Screening crystals that contain gallium for a chosen formation energy

The task is to find which of 8 crystals that contain gallium has a formation energy of -2.4194 eV/atom, within 0.0900 eV/atom. The formation energy is calculated for one candidate at a time, with PBEsol in Quantum ESPRESSO. The following table gives the mean atomic mass of each candidate, known beforehand.

| candidate | structure | mean atomic mass (u) |
|---|---|---|
| SrTiGa2O6 | R32 | 37.09 |
| Ga2SbAs2P | I-4m2 | 73.67 |
| GaIn2Sb2As | Pmn2_1 | 102.97 |
| GaIn4B3Sb8 | P3m1 | 95.97 |
| GaTlAg2O4 | P-3m1 | 69.23 |
| ScAl2GaIn2N6 | Cm | 40.19 |
| GaInSb2 | R3m | 107.02 |
| Al4GaIn3O12 | R3 | 35.70 |

For crystals that contain gallium, earlier results link mean atomic mass and formation energy. A higher value of one mostly comes with a higher value of the other. The choice of candidates follows this.

1. The first candidate is GaInSb2. Its formation energy comes out as -0.0802 eV/atom.
2. Too high a value calls for a lower mean atomic mass. The next candidate is ScAl2GaIn2N6, at 40.19 u. The result is -0.8469 eV/atom.
3. The value is above the target. The next candidate should have a lower mean atomic mass. Al4GaIn3O12 has 35.70 u, and it gives -2.3569 eV/atom.

This is within the tolerance. This crystal is the one sought.